# Searching crystals that contain gallium for a target effective hole mass

Goal: an effective hole mass of 1.495 mₑ ± 0.060 mₑ among 12 crystals that contain gallium. Candidates are calculated one by one (PBE, Quantum ESPRESSO).

Minimum direct gap for each candidate, from earlier calculations:

```
candidate,structure,minimum direct gap (eV)
Al4GaAs2P3,Imm2,1.47
YSc2GaN4,I-4m2,0.69
Ga8As7P,Cm,0.31
Ga5As4P,R3m,0.36
Y3Sc3GaN7,R3m,1.02
AlGa5N6,R3,2.10
Sc4AlGaN6,C2,1.52
Y2GaN3,P3m1,0.94
LaGa2BiO6,R32,2.46
Al2GaP3,Cc,1.99
Ga4As3P,Cm,0.46
GaCuSeS,Cc,0.33
```

In earlier results for crystals that contain gallium, minimum direct gaps and effective hole masses mostly rise together, a larger minimum direct gap going with a larger effective hole mass. This guides the choice.

The first candidate is Sc4AlGaN6, with an effective hole mass of 0.477 mₑ. Below the target, so a larger minimum direct gap is needed: LaGa2BiO6, at 2.46 eV, gives 1.533 mₑ. The result meets 1.495 mₑ within the tolerance, and this crystal is the one looked for.